Finding the biaxial strain in the (110) plane at which BaTiO3 (P4mm) reaches a chosen density

This part asks at which biaxial strain in the (110) plane the density of BaTiO3 (P4mm) comes to 5.656 g/cm³, with a tolerance of 0.010 g/cm³. To answer this, calculations were run with PBE in Quantum ESPRESSO 7.5. It should be kept in mind that runs are possible only at -0.8, 0, +0.8 and +1.6 %.

A first run is made at 0 %, and it gives 5.794 g/cm³.

Because stretching a crystal usually lowers its density, and the value at this point is too high, it makes sense to move to +0.8 %. This run gave 5.727 g/cm³.

A linear estimate from the last two runs gives about +1.65 %. The next run is therefore made at +1.6 %, the nearest available setting, and gives 5.657 g/cm³.

The result is within the tolerance, so the search is complete after three runs.